The candidates are 12 crystals that contain selenium, and the target is a minimum direct gap of 1.484 eV, within 0.070 eV. Calculations with PBEsol in VASP 6.6.1 treat them one at a time.

Values of the formation energy, known from earlier calculations, are given for each candidate in the table below.

```
candidate	structure	formation energy (eV/atom)
Mg4TeSe3	R3m	-1.10
Be2HgSeS2	Imm2	-0.68
MgAl2Se2S2	C2	-1.07
Zr2HfTiSe8	Amm2	-1.14
Na2CdSe2	Ibam	-0.85
Al2GaInSe6	Pm	-0.63
Mg3Hg2Se5	I-4m2	-0.80
Mg3Te2Se	Imm2	-0.94
CsKMgSe2	P-4m2	-0.84
Pb3SeS2	I4/mmm	-0.54
MgSiSeC	R3m	0.18
Zn5SeS4	Cm	-0.78
```

Earlier results for crystals that contain selenium show that those with a higher formation energy mostly have a smaller minimum direct gap, and this guides the choice of candidates.

1. Calculation starts with MgSiSeC, whose minimum direct gap comes out at 0.245 eV.
2. A value that is too low calls for a lower formation energy, so Pb3SeS2, whose formation energy is −0.54 eV/atom, is calculated next, giving 0.149 eV.
3. The step to Pb3SeS2 led away from the target, against the rule of thumb, so the formation energy cannot be the whole story. The search carries on. The next candidate, Mg4TeSe3, has a lower formation energy of −1.10 eV/atom, chosen because the last result was too low. Its result is 1.468 eV.

The search therefore ends here, with this crystal as the one sought.